Take 11 crystals of space group Cm that contain oxygen. We look for a band gap of 2.954 eV, with a tolerance of 0.100 eV. We calculate one crystal after another with PBE in SIESTA 5.4.2.

From earlier calculations, we already know the formation energy of each candidate. Here they are.

```
candidate     formation energy (eV/atom)
MnCoSO                             -0.81
Rb2BrClO6                          -0.77
LaLu5ScAlO12                       -3.53
ScAlIn2O6                          -2.38
Mg3CdO4                            -2.21
ZrWP2O2                            -1.33
In2GeSnO7                          -1.46
LaAlO3                             -3.08
ZrWAs2O2                           -1.20
ZrWN2O2                            -1.88
ZnCdNi2O4                          -0.83
```

Earlier results give us a hint for crystals of space group Cm that contain oxygen. Those with a higher formation energy mostly have a smaller band gap. We let this guide the choice.

1. Take ZnCdNi2O4 first. It gives 0.000 eV.
2. The value is below the target. Next comes a crystal with a lower formation energy: LaAlO3, at -3.08 eV/atom. Its result is 2.955 eV.

This meets 2.954 eV within the tolerance. So the search has found its crystal.